# Locating the share of Nd replaced by La at which Nd2Zr2O7 (Fd-3m) reaches a set mean nearest-neighbour distance

The question for Nd2Zr2O7 (Fd-3m) is which share of Nd replaced by La gives a mean nearest-neighbour distance of 2.159 Å within 0.001 Å. Runs with PBEsol in VASP settle it. The available runs cover 0, 25, 50, 75 and 100 % and no other settings.

We start at 50 % and obtain 2.147 Å. Too low, but a single run does not tell us the direction. At 25 % the result is 2.144 Å.

Wrong direction: the next run goes to 75 %, on the opposite side, and yields 2.151 Å. Right direction, not far enough: we move on to 100 % and obtain 2.159 Å. That meets the target of 2.159 Å within the tolerance. The search ends after four runs.